This entry determines, by calculations with HSE06@PBE in GPAW, the biaxial strain in the (100) plane that brings the band gap of MgZn2O3 (I-4m2) to 3.244 eV within 0.001 eV. The crystal structures had previously been relaxed with PBEsol. Results can be obtained at -0.5, 0, +0.5 and +1 % and at no other setting.

At +1 %, the starting point, the result is 3.165 eV.
The search began at the end of the range. That first value was too low. So the remaining settings all lie on one side. Next comes 0 %, which gives 3.245 eV.
The result meets the target within the tolerance, and the search stops here, after two runs.
Exactly 3.244 eV would correspond, on interpolation between the runs, to about +0.012 %.